**Finding the biaxial strain in the (001) plane that gives GaIn3P4 (Amm2) the wanted volume per atom**

We're searching for the biaxial strain in the (001) plane that gives GaIn3P4 (Amm2) a volume per atom of 24.653 Å³, plus or minus 0.030 Å³, by running PET-MAD-S 1.6 in UPET at several settings. Runs exist for -1.5, -0.75, 0, +0.75 and +1.5 %. Those are the only settings we can pick from.

At 0 %, the first calculation comes out at 24.310 Å³. The current value is too low. It is known that stretching a crystal usually gives it more volume. Following that, the next setting is +1.5 %, with a result of 24.633 Å³. That is within the tolerance, so the search ends here, after two runs.